# Picking one of the crystals of space group P6_3mc by its effective electron mass

The search runs over 12 crystals of space group P6_3mc. The target effective electron mass is 0.081 mₑ, within 0.010 mₑ. One candidate at a time gets an r2SCAN calculation in VASP. We start from what earlier calculations give us. That is the band gap of every candidate, listed below.

| candidate | band gap (eV) |
|---|---|
| MgSe | 3.345 |
| AlGaInN3 | 1.320 |
| K6ZnSe4 | 2.112 |
| K6ZnS4 | 2.396 |
| MgZn2O3 | 1.870 |
| ZnHg3S4 | 0.411 |
| SrPbO3 | 1.821 |
| CaAlBiO | 1.219 |
| KGeSb | 0.496 |
| NaTlO | 1.353 |
| CaAlPO | 2.746 |
| K6ZnTe4 | 1.989 |

For crystals of space group P6_3mc, a larger band gap mostly goes with a larger effective electron mass. That is what earlier results show. So it guides which candidate we pick. We start with SrPbO3. The result is 0.409 mₑ. That is too high. So we want a crystal whose band gap is smaller. We take ZnHg3S4, with a band gap of 0.411 eV. It gives 0.054 mₑ. The last two results define a straight line. That line reaches the target near a band gap of 0.518 eV. So we take KGeSb, at 0.496 eV, and get 0.085 mₑ. This meets 0.081 mₑ within the tolerance. So the search has found its crystal.